# Searching crystals that contain phosphorus for a target volume per atom

We are looking among 8 crystals that contain phosphorus for one with a volume per atom of 32.912 Å³, give or take 0.500 Å³. Candidates are calculated one by one with rev-vdW-DF2 in Quantum ESPRESSO. Here is the known mean atomic mass for every candidate.

\begin{tabular}{lrr}
\hline
candidate & structure & mean atomic mass (u) \\
\hline
Ga4PN3 & P-6m2 & 43.99 \\
Al3B3P2N4 & P3m1 & 19.28 \\
B2PN & Pmm2 & 16.65 \\
Ga2PN & P-3m1 & 46.11 \\
CdPSe3 & R-3 & 76.06 \\
GaB3PN3 & P-6m2 & 21.89 \\
PbPTe3 & R-3 & 124.19 \\
CrWP2I2 & P-6m2 & 91.93 \\
\hline
\end{tabular}

Earlier work on crystals that contain phosphorus gives a useful rule of thumb: higher mean atomic mass, mostly larger volume per atom. That is what steers the next pick.

Starting with GaB3PN3, we get a volume per atom of 13.626 Å³. Since the value is too low, we try PbPTe3, which has a higher mean atomic mass of 124.19 u. Result: 32.877 Å³. So this is the one, and the search ends here.